### Finding a crystal with a set volume per atom among crystals that contain barium

We searched 13 crystals that contain barium for one with a volume per atom of 34.248 Å³ (within 0.700 Å³). Candidates were calculated one after another with r2SCAN in VASP 6.6.1. For each candidate, the mean atomic mass was known beforehand:

```
candidate,structure,mean atomic mass (u)
Ba2LaTlCu2O7,Pmm2,66
Ba2TaAsO6,Fm-3m,63
BaCu2As2,I4/mmm,83
BaSnO3,cubic perovskite,61
BaSr2Nb2O8,R3m,48
BaGaGeF,P4/nmm,75
Ba3GeSe4,Pm-3m,100
Ba2TaPO6,P4/mmm,58
Ba2NCl,R-3m,81
Ba2Cu2CS,P-6m2,74
BaNbS3,P6_3/mmc,65
BaSrCo2O6,P4/mmm,44
Ba6SiGeO2,P4/mmm,96
```

We used a trend from earlier results for crystals that contain barium: those with a higher mean atomic mass mostly have a larger volume per atom.

For Ba6SiGeO2, the first candidate, the result was 30.919 Å³. This was too low, so a crystal with a higher mean atomic mass came next: Ba3GeSe4, whose mean atomic mass is 100 u. It gave 34.273 Å³. The result was within the tolerance, and the search ended with this crystal.